For ZnCo3NiCu3 (P-6m2), the lattice parameter a depends on pressure. The aim is a value of 5.0013 Å, within 0.0040 Å. The calculations are done with MACE-MPA-0 in MACE. The settings at which a calculation may be performed are restricted to 0, 2, 4, 6 and 8 GPa.

A first calculation at 4 GPa gives 5.0199 Å. So far the result was too high. It is known that pressure usually shortens the lattice parameters. That pointed to 8 GPa as the next setting. The run gave 4.9867 Å. The last two runs give a straight line. That line hits the target at roughly 6.2 GPa. So the next run is at 6 GPa. It yields 5.0027 Å. The target is 5.0013 Å, and this is within the tolerance. We stop here.